I want the strain along [001] under uniaxial stress at which Cd2HgTe2S (Imm2) has a volume per atom of 31.82 Å³, to within 0.01 Å³. The runs are r2SCAN calculations in VASP 6.6.1. I can only run the calculations at -1.6, -0.8, 0, +0.8 and +1.6 %.

I start at 0 %, which gives 31.92 Å³.

The value so far is too high. Since stretching a crystal usually gives it more volume, I moved to -0.8 %, which gives 31.87 Å³.

A straight line through the last two runs reaches the target at about -1.60 %. The nearest available setting is -1.6 %, which gives 31.82 Å³.

Close enough to 31.82 Å³. I stop the search after three runs.